**Which strain along [010] under uniaxial stress gives the wanted band gap for Ga2O3 (C2/m)**

I looked for the strain along [010] under uniaxial stress at which Ga2O3 (C2/m) has a band gap of 2.273 eV, within 0.007 eV. The runs used PBEsol in VASP. We can only run it at -3, -1.5, 0, +1.5 and +3 %.

I started at +1.5 %. That gave 2.176 eV. The value was too low. With one point I didn't know the direction, so I tried -1.5 %. That gave 2.258 eV. The last step moved toward the target without reaching it. A run further along, at -3 %, gave 2.292 eV. No setting hits the target. -3 % and -1.5 % sit next to each other, and 2.273 eV falls between their results. Neither is close enough. The best is -1.5 % at 2.258 eV. Linear interpolation puts the target at about -2.2 %.

For reference, this is the full list of runs in the order they were done.

```
strain (%)  band gap (eV)
1.5                 2.176
-1.5                2.258
-3                  2.292
```